Task: find which of 12 crystals that contain copper has an elastic constant C33 of 81.21 GPa, within 9.00 GPa. The elastic constant C33 is calculated for one candidate at a time with PET-OMat-S in UPET 0.3.1.

The table lists the formation energy for each candidate, taken from earlier calculations.

```
candidate	structure	formation energy (eV/atom)
Mg2AlCuSe4	I-42m	-0.9268
Ni7CuC2	P4/mmm	0.2223
Al3NiCuRh	P4mm	-0.6470
CoCu4	R-3m	0.0599
CoNi4Cu5	P-6m2	0.0503
CoCu2Sn	P-6m2	0.4214
CuPtTe2	P4/mmm	-0.0792
CuAuPdSn	P3m1	-0.0473
NiCu2Pt	P4/mmm	-0.0730
TaAlCu2	P4mm	-0.1270
Li3Cu3AsP	P3m1	-0.3633
Cu2SiSnP4	I-4	-0.0816
```

In earlier results on crystals that contain copper, formation energies and elastic constants C33 mostly rise together, a higher formation energy going with a higher elastic constant C33. The search relies on this.

1. Ni7CuC2 comes first and gives 340.33 GPa.
2. Since the value is too high, the next candidate is Mg2AlCuSe4, whose formation energy is lower (-0.9268 eV/atom). Result: 75.10 GPa.

This crystal is the match, found after two runs.